For InSe (P-6m2), runs with HSE06+D3(BJ) in VASP search for the biaxial strain in the (0001) plane that brings the minimum direct gap to 0.696 eV, within 0.040 eV. Relaxation of the structures had been done with r2SCAN+D3(BJ) ahead of these runs. Runs are possible only at -1.2, 0, +1.2 and +2.4 %.

At 0 %, the first run gives 1.166 eV. Since the value is too high and a single run cannot tell the direction, +2.4 % is tried next, giving 0.677 eV. This falls within the tolerance, so the search for 0.696 eV ends with two runs.